The question is which of 15 crystals of three elements reaches an elastic constant C12 of 55 GPa, within 5 GPa. Candidates are calculated one after another using MACE-MPA-0+D3(BJ) in MACE.

From earlier calculations, mean nearest-neighbour distance for each candidate is as follows.

```
candidate,structure,mean nearest-neighbour distance (Å)
SiC5N8,R-3m,1.4462
GeBiTe3,R-3,2.6944
Ga5InAs6,P3m1,2.4756
In4SeS3,R3m,2.5658
Al5GaN6,P3m1,1.8975
Ga4Se3S,P3m1,2.4285
AlInTe2,P-6m2,2.7088
GaInSe2,P-6m2,2.5552
GaSiO3,P-31m,1.8162
YAlO3,cubic perovskite,1.9952
ZnSO4,F-43m,1.5500
SnSb2O6,R3,2.0476
ScInO3,R-3,2.0892
ScAlSe3,P3m1,2.4682
Ge2SeS3,P3m1,2.4390
```

Earlier results for crystals of three elements show that those with a larger mean nearest-neighbour distance mostly have a lower elastic constant C12. This guides the choice. A first calculation for SiC5N8 gives 380 GPa. The value lies above the target. A larger mean nearest-neighbour distance is called for, and GeBiTe3, at 2.6944 Å, gives 18 GPa. A straight line through the last two results puts the target at a mean nearest-neighbour distance of about 2.5668 Å. Of those left, In4SeS3 comes nearest (2.5658 Å) and gives 28 GPa. The last two results give a linear estimate of about 2.2186 Å for the mean nearest-neighbour distance. Among the remaining crystals ScInO3 is closest, at 2.0892 Å. It gives 142 GPa. A linear estimate from the last two results points to a mean nearest-neighbour distance near 2.4529 Å. The closest remaining candidate is Ge2SeS3, at 2.4390 Å, which gives 57 GPa. The search ends here, with this crystal as the answer.